For MgO (rock salt), the biaxial strain in the (001) plane was sought at which the lattice thermal conductivity at 300 K equalled 60.32 W/(m K) to within 1.00 W/(m K). The runs used PBEsol in Quantum ESPRESSO. The set of settings at which runs could be made was restricted to -2.4, -1.2, 0, +1.2 and +2.4 %.

At 0 %, the first run gave 53.94 W/(m K). Being too low, the first result alone did not indicate which way to move. A second run at +2.4 % gave 38.18 W/(m K). From the last two runs, a linear estimate placed the target near -1.0 %. The nearest available setting, -1.2 %, gave 59.93 W/(m K). The tolerance was met at this point, and the search ended.

The table below lists every run described above, in the order in which it was carried out.

| strain (%) | lattice thermal conductivity at 300 K (W/(m K)) |
|---|---|
| 0 | 53.94 |
| 2.4 | 38.18 |
| -1.2 | 59.93 |